Matching a target maximum zone-centre phonon frequency without LO shift within crystals that contain yttrium

This brief looks among 13 crystals that contain yttrium for one with a maximum zone-centre phonon frequency without LO shift of 603.8 cm⁻¹, with a tolerance of 20.0 cm⁻¹. Runs use PBEsol in Quantum ESPRESSO, one candidate at a time. Known values of the mean atomic mass for the candidates:

| candidate | structure | mean atomic mass (u) |
|---|---|---|
| YInN2 | I4_1/amd | 58 |
| Y2Ga3N5 | I4/mmm | 46 |
| YScInN3 | Imm2 | 48 |
| YScN2 | P4/mmm | 40 |
| Y2ScAlN4 | P-42m | 38 |
| Y2O3 | R-3c | 45 |
| Y2HfGeO7 | Cm | 49 |
| Y2ScInN4 | P2/m | 49 |
| Na3CaYSe4 | P-43m | 57 |
| YAl2GaN4 | P-42m | 34 |
| YScInN3 | I4mm | 48 |
| YCuO2 | P6_3/mmc | 46 |
| YAu2 | I4/mmm | 161 |

I rely on a trend from earlier results for crystals that contain yttrium: those whose mean atomic mass is higher mostly have a maximum zone-centre phonon frequency without LO shift that is lower. I start with YInN2, which gives 494.3 cm⁻¹. That is too low, so I turn to a crystal with a lower mean atomic mass: Y2ScAlN4, at 38 u. It gives 601.6 cm⁻¹. It matches the target of 603.8 cm⁻¹, and I stop after two runs.